The lattice parameter c of CrWCN (I-4m2) was to be brought to 8.466 Å, within 0.003 Å, by choice of the pressure. The runs used PBEsol in Quantum ESPRESSO 7.5. Only the settings 0, 2, 4 and 6 GPa were available for the runs.

The run at 4 GPa came first and gave 8.427 Å. The value so far was too low. Since pressure usually shortens the lattice parameters, the next run used 0 GPa, which gave 8.465 Å. The result fell within the tolerance, and no further runs were needed.